We run VASP with r2SCAN on C (diamond) and change the strain along [001] under uniaxial stress until the mean nearest-neighbour distance lands on 1.549 Å, within 0.001 Å. Here the calculations cover 0, +1.5, +3 and +4.5 % and no other settings.

We start at 0 % and get 1.543 Å. Right now we are too low. Here the physics helps: stretching a crystal usually moves its atoms apart. That points us to +3 %, which gives 1.556 Å. A straight line through the last two runs hits the target at about +1.4 %. The nearest setting we can use is +1.5 %, and it gives 1.549 Å. That falls inside the tolerance around the target, and we are done after three runs.